This section looks among 13 crystals of two elements for one whose shortest interatomic distance lies within 0.040 Å of 2.434 Å. Each candidate was calculated in turn with PBEsol in the unnamed plane-wave code.

For all candidates the mean atomic mass is known beforehand, as shown here.

```
candidate    structure  mean atomic mass (u)
Al2O3             Amm2                    20
MgBr2        CdI2 type                    61
VSe           wurtzite                    65
TlSe            I4/mcm                   142
TiS          CsCl type                    40
CsBi2      cubic Laves                   184
ZrSi              Cmcm                    60
YB2             P6/mmm                    37
BeS          rock salt                    21
SiC             P6_422                    20
Ni3Sn         P6_3/mmc                    74
YAs        zinc blende                    82
CoP2            P2_1/c                    40
```

In earlier results for crystals of two elements, those with a higher mean atomic mass mostly had a larger shortest interatomic distance. I relied on this when choosing the next candidate.

1. A first calculation for MgBr2 gave 2.646 Å.
2. This is too high, so I turned to a crystal with a lower mean atomic mass: YB2, whose mean atomic mass is 37 u. It gave 1.889 Å.
3. A straight line through the last two results put the target at a mean atomic mass of about 54 u. Of the remaining candidates, ZrSi came nearest (60 u) and gave 2.432 Å.

Its value matches the target of 2.434 Å within the tolerance, so this is the crystal I was looking for.